**Reaching a target mean nearest-neighbour distance in Si3Ge (Fmm2) by adjusting the biaxial strain in the (100) plane**

The question is at which biaxial strain in the (100) plane the mean nearest-neighbour distance of Si3Ge (Fmm2) reaches 2.381 Å, within 0.002 Å. Calculations with PET-MAD-S 1.6 in UPET are used to answer it. The accessible settings are limited to -2, -1, 0, +1 and +2 %.

The first setting tried is 0 %. It gives 2.364 Å. Because stretching a crystal usually moves its atoms apart, the search can respond to a value that is too low in a definite way. It continues with +1 %. That run gives 2.373 Å.

Drawing a straight line through the two latest points places the target near +1.9 %. The run is made at +2 %, the nearest available setting, and gives 2.382 Å. With this value the target is reached within the tolerance. The search is complete.